The task is to find the thickness of a film with (111) faces at which W (bcc) has a mean nearest-neighbour distance of 2.63 Å, within 0.01 Å. The runs use PBEsol in Quantum ESPRESSO 7.5. Runs can be made only at 3.6, 7.3, 10.9 and 14.6 Å. Settings in between cannot be run.

At 10.9 Å, the first run gives 2.60 Å. A second run is needed to find the direction, since the value is too low. At 7.3 Å it gives 2.59 Å. The last change made things worse. Going the other way, the run at 14.6 Å gives 2.63 Å. The tolerance is met. The search stops here.